Finding the share of Zn replaced by Cd that gives ZnO (zinc blende) a chosen mean nearest-neighbour distance

Calculations with PBEsol in VASP are used to answer one question: at which share of Zn replaced by Cd does ZnO (zinc blende) reach a mean nearest-neighbour distance of 2.0408 Å, within 0.0100 Å? Not every setting can be computed. The runs are limited to 0, 25, 50, 75 and 100 %.

A first calculation at 75 % gives 2.0617 Å. Too high. Since one run gives no direction, the next run is at 50 %, and it yields 2.0361 Å. This is within the tolerance of the target, so the search ends after two runs. An interpolation between the runs puts the exact value of 2.0408 Å at about 54.6 %.